The question is this. At what biaxial strain in the (100) plane does the minimum direct gap of ZrHfS4 (P2/m) reach 0.811 eV, within 0.005 eV? We answer it with WC calculations in FLEUR. The geometries come from an earlier relaxation with PBE+D3(BJ). Only a fixed set of settings is allowed: -2, -1, 0, +1 and +2 %.

We start at 0 %. The result is 0.831 eV. The value is above the target. To find out which way to move, we add a run at -1 %. This gives 0.811 eV. That is close enough to 0.811 eV. The search stops after two runs.